Here we have 16 films that contain oxygen, and we want the one whose electron affinity is 3.94 eV, give or take 0.20 eV. The electron affinity of each candidate gets calculated with r2SCAN in VASP 6.6.1, one after the other. One thing to keep in mind is that the structures were relaxed beforehand with a different method, PBEsol.

We can write down the band gap for each candidate, since earlier calculations already give it:

```
candidate	crystal structure	film	band gap (eV)
Si5S2O8(001)	–	9 Å, S at the surface	3.414
Rh2O3(0001)	R-3c	4.6 Å	0.249
HfSiO4(100)	P4/nbm	7.5 Å	4.535
GeSnO4(010)	P2_1/c	9.8 Å	1.714
Ba2CuP2S2O6(001)	–	13 Å, S at the surface	0.257
NbVO4(010)	Pmma	3.9 Å	0.157
HfO2(001)	–	10 Å, O at the surface	4.121
AlIn2Cu3O6(100)	–	14 Å, O at the surface	0.450
TaNO(001)	C2/m	6.4 Å	2.300
Zr4HfO10(101)	I4/m	8.5 Å	4.435
TiO2(100)	P4_2/mnm	9.2 Å	2.773
BaSrO2(110)	P4/mmm	10.7 Å	2.353
Sr2ZnWO6(010)	P2_1/c	8.4 Å	2.568
La2Si3N4O3(100)	P-42_1m	3.9 Å	3.165
InHO2(100)	Pmn2_1	9.9 Å	2.207
LaYO3(010)	P2_1/m	3.8 Å	3.682
```

Here is what guides the choice: among films that contain oxygen, a larger band gap mostly goes with a smaller electron affinity, going by earlier results.

The search opens with InHO2(100), with an electron affinity of 4.57 eV.

The result exceeds the target, and the search turns to a larger band gap. The choice is TiO2(100), at 2.773 eV, which yields 5.31 eV.

That didn't go as expected. With TiO2(100) we landed further from the target, so clearly the band gap isn't all that matters. Since the value exceeded the target, the next candidate had a larger band gap. This was HfO2(001) (4.121 eV), which gave 2.00 eV.

If the change between the last two results were linear, the target would sit at a band gap of about 3.331 eV. Among those left, Si5S2O8(001) is closest at 3.414 eV. It gives 3.95 eV.

That matches 3.94 eV, so the search ends here after four runs.